Mean nearest-neighbour distance of ZrMo2 (cubic Laves) as a function of pressure

Target: mean nearest-neighbour distance of ZrMo2 (cubic Laves) at 2.800 Å ± 0.002 Å. Variable: pressure. Method vdW-DF-C09, program SIESTA. Runs are available only at 0, 2.5, 5 and 10 GPa.

First run at 10 GPa gives 2.779 Å.

5 GPa was chosen next because pressure usually brings the atoms closer together and the value so far is too low. It gives 2.800 Å. This is within the tolerance around the target of 2.800 Å, so the search ends here after two runs.